# The effective electron mass of crystals that contain tellurium and the choice of a candidate

The search is for a crystal among 13 crystals that contain tellurium whose effective electron mass is 1.40 mₑ, within 0.04 mₑ. Candidates are calculated one at a time with r2SCAN in VASP. The table below lists the band gap of each candidate, taken from calculations made earlier.

```
candidate	structure	band gap (eV)
Cd6TeSe3S2	Pm	0.809
LaTeCl	P4/nmm	0.979
Pb4TeSeS2	Fmm2	0.799
LaTlTe2	R-3m	1.369
KNaTeO3	P3	3.865
MgBe3Te4	P-43m	2.522
Cd6Te5Se	P31m	1.096
MgCdHgTe3	Imm2	1.009
BaMgTe2O7	Ama2	2.711
AlIn3Cu2Au2Te8	C2	0.311
TeO2	P4_12_12	3.422
Mg4Te3Se	P-4m2	2.784
SrGa2Te4	Cccm	0.764
```

Since earlier results for crystals that contain tellurium mostly pair a larger band gap with a larger effective electron mass, the candidates are chosen accordingly.

The first candidate is AlIn3Cu2Au2Te8, whose effective electron mass comes out as 0.04 mₑ.

The result is too low. The next candidate therefore has a larger band gap: KNaTeO3, at 3.865 eV, which gives 1.38 mₑ.

This crystal meets the target, and the search ends after two runs.